### Finding a match for a given transverse speed of sound in crystals of space group P-3m1

Task: find which of 13 crystals of space group P-3m1 has a transverse speed of sound of 2.585 km/s, within 0.080 km/s. The transverse speed of sound is calculated for one candidate at a time, with MACE-MPA-0 in MACE. For every candidate, the mean atomic mass is known in advance. It is given below.

| candidate | mean atomic mass (u) |
|---|---|
| SnPb2Se3 | 128.3 |
| Ni3AuSn2 | 101.7 |
| Zr2CN4 | 35.8 |
| Ba2SrZr3O9 | 52.0 |
| Fe3Co4Ni2Si3 | 50.4 |
| BaSrCd4As4 | 97.4 |
| CdCu2SnO4 | 52.8 |
| Hf2NbO6 | 60.7 |
| Sc2O3 | 27.6 |
| CsAu3Se2 | 147.0 |
| Ba3Nb2PbO9 | 63.3 |
| ZrTaN2 | 75.0 |
| TiSiO4 | 23.3 |

Earlier results for crystals of space group P-3m1 show that a higher mean atomic mass mostly goes with a lower transverse speed of sound. This guides the choice. The first run is on Sc2O3. It gives 3.252 km/s. The result is above target. We move to a higher mean atomic mass and pick CdCu2SnO4 (52.8 u). Result: 2.070 km/s. The last two results, on a straight line, point to a mean atomic mass of about 41.8 u. Zr2CN4 (35.8 u) is nearest and gives 2.908 km/s. A linear estimate puts the target at about 42.4 u in mean atomic mass. The nearest candidate left is Fe3Co4Ni2Si3, with 50.4 u. Result: 2.579 km/s. This is the crystal that was looked for. The search ends after four runs.